The question addressed here is which of 11 crystals of space group P-43m reaches a Debye temperature of 296.3 K, with a tolerance of 20.0 K. It is answered by calculating the Debye temperature with PET-OMat-S in UPET, candidate by candidate. The mean atomic mass of each candidate is already known and is listed below.

```
candidate,mean atomic mass (u)
Li4Ga4Si3Ge,38.6
MgCd3Te4,109.0
B4PN3,14.5
In4Sb3As,112.4
V3MnFe4Co4Si4,48.7
Si3As4,54.8
Na7LiSe4,40.3
Ga4SbAs3,78.2
VMn3Fe4Co4Si4,49.2
Na3CaYTe4,78.7
Ti4Ni3PtSi4,56.2
```

The search is guided by earlier results for crystals of space group P-43m: in these, a higher mean atomic mass is mostly accompanied by a lower Debye temperature. Na3CaYTe4 is taken as the starting candidate, and its Debye temperature is found to be 134.5 K. This lies below the target. With its lower mean atomic mass of 54.8 u, Si3As4 is calculated next and gives 365.4 K. Linear estimation from the two latest results points to a mean atomic mass near 62.0 u. The remaining candidate closest to this is Ti4Ni3PtSi4 (56.2 u), for which the result is 504.4 K. With Ti4Ni3PtSi4, the value departs from the target rather than approaching it, so the mean atomic mass cannot be the sole guide. The search is continued. With the value too high, Ga4SbAs3 is chosen next for its higher mean atomic mass of 78.2 u. The calculation returns 294.2 K. With this result inside the tolerance, the crystal sought has been found after four runs.